Which share of S replaced by P gives ZrHfSeS3 (sheet) a maximum gap near the Fermi level of 0.282 eV, to within 0.020 eV? LDA runs in VASP settle this. The accessible settings are limited to 0, 5.56, 8.33 and 16.67 %.

The search starts at 8.33 %, which gives 0.504 eV. The result exceeds the target. A second run, at 5.56 %, shows the direction and gives 0.555 eV. A straight line through the last two runs reaches the target at about 20.4 %. The nearest available setting is 16.67 %, which gives 0.293 eV. The result is close enough to 0.282 eV, and the search is complete after three runs.

All runs described above, in the order they were made:

| share replaced (%) | max. gap near the Fermi level (eV) |
|---|---|
| 8.33 | 0.504 |
| 5.56 | 0.555 |
| 16.67 | 0.293 |